Which of 9 crystals that contain tellurium has a density of 3.711 g/cm³, within 0.200 g/cm³? We calculate the density for one candidate at a time with PBE in the unnamed plane-wave code. For guidance, the table below gives the known mean atomic mass of every candidate.

```
candidate  structure  mean atomic mass (u)
CrCuTe3       P6/mmm                   100
Be3Te          P-6m2                    39
Nb3MoTe8       P-3m1                   116
Sc2BeTe4       P-6m2                    87
Ge2Sb2Te      P4/mmm                   103
TiTl2Te3       P-3m1                   140
Mo5Te         P6/mmm                   101
Bi4Te         P6/mmm                   193
Na2TeC2        P-3m1                    40
```

The choice is guided by earlier results for crystals that contain tellurium: those whose mean atomic mass is higher mostly have a density that is higher.

1. The search opens with CrCuTe3, and its density is 5.124 g/cm³.
2. With the result above the target, we try Sc2BeTe4, whose mean atomic mass of 87 u is lower. Its result is 4.379 g/cm³.
3. That is too high, so we turn to a crystal with a lower mean atomic mass: Na2TeC2, whose mean atomic mass is 40 u. It gives 3.601 g/cm³.

That settles it: this is the crystal the search set out to find.